Search for a specified effective electron mass among crystals that contain antimony

The objective is to find, among 12 crystals that contain antimony, a crystal whose effective electron mass is 0.27 mₑ within 0.04 mₑ. Each candidate is calculated separately with PBE in GPAW.

The table below lists the minimum direct gap of each candidate, as known from earlier calculations.

| candidate | structure | minimum direct gap (eV) |
|---|---|---|
| Ta3SbO10 | Pmm2 | 1.657 |
| Al8Sb3As5 | Cm | 0.667 |
| BiSbTe3 | C2 | 0.489 |
| Tl9Sb2AsS9 | P3m1 | 1.500 |
| Ca4B3SbO10 | Cm | 3.689 |
| NaNbSb2O6 | P4mm | 1.304 |
| KV2SbO8 | R-3 | 2.732 |
| Ag6BiSbSe6 | R3 | 1.206 |
| Na4VSbAs4 | I222 | 1.182 |
| Hg4B3SbO10 | Cm | 1.616 |
| Al3SbAs2 | Imm2 | 1.173 |
| K3SbS4 | Cmc2_1 | 2.147 |

The selection relies on a trend seen in earlier results for crystals that contain antimony: those with a larger minimum direct gap mostly have a larger effective electron mass.

The first candidate is Na4VSbAs4, whose effective electron mass comes out as 1.30 mₑ. The result lies above the target, so BiSbTe3 is taken next because of its smaller minimum direct gap of 0.489 eV. It gives 0.29 mₑ. This is the crystal in question, and no further candidates are examined.